Finding the biaxial strain in the (110) plane that gives KLaSn2O6 (P4/mmm) a target volume per atom

The target here is a volume per atom of 13.71 Å³ for KLaSn2O6 (P4/mmm), accepted within 0.03 Å³. Runs at different values of the biaxial strain in the (110) plane are calculated with PBE in VASP 6.6.1 until one meets it. Calculations are possible at -1, 0, +1 and +2 %. Settings in between these values are not covered.

The search starts at +2 %, where the result is 14.25 Å³.

The next setting follows from the fact that stretching a crystal usually gives it more volume. Since the value so far is too high, the run is made at +1 %, and the result is 14.06 Å³.

From the last two runs, a linear estimate puts the target at about -0.8 %. The run is made at -1 %, the nearest available setting, and gives 13.70 Å³.

This value matches 13.71 Å³ within the tolerance, which ends the search.

The table below lists every run described above, in the order in which it was made.

| strain (%) | volume per atom (Å³) |
|---|---|
| 2 | 14.25 |
| 1 | 14.06 |
| -1 | 13.70 |